**Screening crystals of space group Cmm2 by minimum optical phonon frequency**

Question: which of 8 crystals of space group Cmm2 has a minimum optical phonon frequency of 43 cm⁻¹, within 4 cm⁻¹? We calculate the minimum optical phonon frequency one candidate at a time, using MACE-MPA-0+D3(BJ) in MACE.

Known values of mean atomic mass for the candidates:

| candidate | mean atomic mass (u) |
|---|---|
| Si2GeSnO8 | 31.3 |
| SiGe2SnO8 | 35.0 |
| NbCu3Te2S2 | 75.4 |
| HfGe2SnO8 | 47.5 |
| ZrHfSn2O8 | 52.9 |
| MgCd3Se2S2 | 72.9 |
| BeCd3Se2S2 | 71.0 |
| ZrHfGe2O8 | 45.2 |

In earlier results for crystals of space group Cmm2, candidates whose mean atomic mass is higher mostly have a minimum optical phonon frequency that is lower. We rely on this when choosing. The search begins with SiGe2SnO8, which gives 148 cm⁻¹. Too high. We move to a higher mean atomic mass and try BeCd3Se2S2 (71.0 u). The result is 41 cm⁻¹. This crystal meets the target of 43 cm⁻¹ within the tolerance. We stop here, after two runs.